### Adjusting strain along [100] under uniaxial stress to reach a target density in Hf3TiO8 (Immm)

The question is: what strain along [100] under uniaxial stress brings the density of Hf3TiO8 (Immm) to 8.28 g/cm³, to within 0.01 g/cm³? The calculations use PBEsol in VASP 6.6.1. Only the following settings can be used in a run: -3, -1.5, 0, +1.5 and +3 %.

At 0 %, the first run gives 8.31 g/cm³. At this point the result is too high. It is known that stretching a crystal usually lowers its density. Applying this, the next setting is +1.5 %, and the run gives 8.27 g/cm³. No further runs are needed, because this value is within the tolerance. In total, the search took two runs. Exactly 8.28 g/cm³ would lie at about +1.13 %, by interpolation between the runs.